## Finding the pressure that gives Ti3TaNb4Ru8 (P4mm) a target density

Target: a density of 10.239 g/cm³ for Ti3TaNb4Ru8 (P4mm), within 0.030 g/cm³. Setting varied: pressure. Each run is calculated with PET-OMat-S in UPET. Only the settings 0, 4, 8 and 16 GPa are supported for runs.

The search starts at 16 GPa, where the result is 10.724 g/cm³.
The result is too high, and because pressure raises the density, the search moves to 4 GPa. This run gives 10.237 g/cm³.
This value is close enough to the target, and the search stops here.